Which biaxial strain in the (001) plane gives Hf2Nb2CrN5 (I4/mmm) a strain normal to the plane of -1.4 %? A deviation of up to 0.2 % is accepted. The strain normal to the plane is calculated with PET-OMat-S in UPET 0.3.1. Runs are possible only at -2.4, -1.2, +1.2 and +2.4 %.

At -2.4 %, the result is 1.8 %.

The value so far is too high. Since a crystal that is stretched in a plane usually gets thinner across it, the next setting is -1.2 %. It gives 0.8 %.

Assuming a straight line through the last two runs, the target falls at about +1.4 %. The nearest setting, +1.2 %, gives -0.7 %.

By a linear estimate, the target lies at about +2.3 %. The closest available setting is +2.4 %, and it gives -1.4 %.

The target is -1.4 %, and this result lies within the tolerance. We stop here.